# Matching a required effective hole mass among crystals that contain arsenic

Among 13 crystals that contain arsenic, one with an effective hole mass of 0.192 mₑ, within 0.009 mₑ, is sought. Calculations use r2SCAN in GPAW 26.7.0, one candidate per run. The calculations used structures previously relaxed with PBE. Earlier calculations give the band gap for each candidate:

\begin{tabular}{lrr}
\hline
candidate & structure & band gap (eV) \\
\hline
Al2GaAs2P & I-4m2 & 1.75 \\
Al4Sb2AsP & Fmm2 & 1.16 \\
Al3AsP2 & Pmm2 & 1.63 \\
Ga3In3AsP5 & P3m1 & 0.48 \\
AlGa2As2P & I-4m2 & 1.62 \\
Al3Ga3As2P4 & Pmm2 & 1.70 \\
Al3Ga2As3P2 & Imm2 & 1.69 \\
Al3Sb2As & P3m1 & 0.76 \\
Al6As5P & P31m & 2.14 \\
LiAsSe2 & Cc & 0.81 \\
AlGaInAs3 & P3m1 & 0.44 \\
AlGaSbAs & Cm & 0.76 \\
Al2GaBAs4 & Pm & 0.70 \\
\hline
\end{tabular}

Among crystals that contain arsenic, a larger band gap has mostly gone with a larger effective hole mass in earlier results. The search uses this to choose candidates.

Starting with Al3Sb2As, the calculated effective hole mass is 0.210 mₑ.

The result is above target. Next is Al2GaBAs4, with a smaller band gap of 0.70 eV, giving 0.235 mₑ.

The rule of thumb fails for Al2GaBAs4: its result is further from the target. Factors besides band gap play a part. To bring the value down, Ga3In3AsP5 (band gap 0.48 eV, so smaller) is tried: 0.200 mₑ.

The target is met within the tolerance, and this crystal ends the search.